# Finding the biaxial strain in the (0001) plane that sets the minimum direct gap of WS2 (P6_3/mmc)

The aim is to find the biaxial strain in the (0001) plane at which WS2 (P6_3/mmc) has a minimum direct gap of 1.51 eV within 0.02 eV, using LDA calculations in ABINIT 10.8.3. The geometries come from a prior relaxation with PBE+D3(BJ). Runs are available only at 0, +1.2, +2.4 and +3.6 %.

Run 1 at 0 %: 1.81 eV.
A run at one limit of the range gave a value that is too high. The search can only move inward from there. Next comes +1.2 %, with a result of 1.65 eV.
The last two results, joined by a straight line, point to about +2.2 %. We run the nearest available setting, +2.4 %, and obtain 1.51 eV.
The value falls inside the tolerance, and the search ends here.

For reference, the runs are listed below in the order performed.

| strain (%) | minimum direct gap (eV) |
|---|---|
| 0 | 1.81 |
| 1.2 | 1.65 |
| 2.4 | 1.51 |